Target: a change in volume per atom of −3.6 % ± 0.2 % for CoCuAu (P3m1). The setting varied is pressure, and each run is a PBEsol calculation in VASP 6.6.1. The available settings are limited to 2.5, 5, 7.5 and 10 GPa.

The first run, at 10 GPa, gives −4.8 %. An undershoot at the very first run, which used the outermost setting, leaves a single direction open. Moving one step in that direction, to 5 GPa, gives −2.6 %. From a linear estimate the target should lie at roughly 7.3 GPa. The run is made at 7.5 GPa, the closest available setting, and returns −3.7 %. This is within the tolerance of the target, so the search ends here.

The table below lists every run described above, in the order in which they were carried out.

\begin{tabular}{lr}
\hline
pressure (GPa) & change in volume (\%) \\
\hline
10 & -4.8 \\
5 & -2.6 \\
7.5 & -3.7 \\
\hline
\end{tabular}